## Adjustment of biaxial strain in the (111) plane to obtain a prescribed density for YFe2 (cubic Laves)

The biaxial strain in the (111) plane at which the density of YFe2 (cubic Laves) equals 6.997 g/cm³ within 0.010 g/cm³ is sought. Calculations are carried out with CHGNet 0.3.0 in the chgnet package. Only the settings -4.5, -3, -1.5 and 0 % are available for runs.

Starting at 0 %, the first result is 6.893 g/cm³.

The next setting is -3 %, since the value so far is too low and stretching a crystal usually lowers its density. The run with -3 % returns 7.104 g/cm³.

The last two runs are joined by a straight line, which meets the target at roughly -1.5 %. A run at -1.5 %, the nearest available setting, yields 6.995 g/cm³.

This is within the tolerance around the target of 6.997 g/cm³, and the search is ended after three runs.